Search over pressure for a chosen minimum direct gap of Al2InF9 (P4/mmm)

I search for the pressure that gives Al2InF9 (P4/mmm) a minimum direct gap of 5.444 eV (tolerance 0.030 eV), calculating with PBEsol in Quantum ESPRESSO. Runs are possible at 0, 1.5, 3 and 6 GPa only, so I have to work with those points.

Starting point: 0 GPa, giving 5.128 eV. With the first run at an end of the range and its value too low, only settings on one side remain. I tried 1.5 GPa and got 5.287 eV. Drawing a straight line through the last two results, I expect the target near 3.0 GPa. I run the closest setting, 3 GPa, and get 5.440 eV. The result matches the target of 5.444 eV closely enough, so I end the search.